Searching crystals that contain ruthenium for a crystal with a wanted mean nearest-neighbour distance

We search 13 crystals that contain ruthenium for one with a mean nearest-neighbour distance of 1.967 Å (to within 0.030 Å), calculating candidates one by one with BEEF-vdW in VASP.

Each candidate's mean atomic mass is already available, as shown below.

| candidate | structure | mean atomic mass (u) |
|---|---|---|
| RuWO4 | Cmmm | 58.2 |
| RuMo2 | I4/mmm | 97.7 |
| Ru8W | I4/mmm | 110.3 |
| RuSiO4 | Cmmm | 32.2 |
| Al4Co2AgRu | I4/mmm | 54.3 |
| HfRuSi | Pnma | 102.5 |
| Ta2Ru | I4/mmm | 154.3 |
| Al4Co2RhRu | I4/mmm | 53.7 |
| TiTaRu2 | Heusler | 107.7 |
| TaInRu2 | Heusler | 124.5 |
| SrRuO3 | I4/mcm | 47.3 |
| TaCo2Ru | P4/mmm | 100.0 |
| RuGeO4 | Cmmm | 39.6 |

For crystals that contain ruthenium, earlier results suggest that the mean nearest-neighbour distance is mostly larger where the mean atomic mass is higher, and the search follows this trend.

The first candidate is Ta2Ru, with a mean nearest-neighbour distance of 2.774 Å. To bring the value down, the search moves to a lower mean atomic mass and takes RuWO4 (58.2 u), which gives 1.980 Å. That matches the target of 1.967 Å, so this is the crystal sought.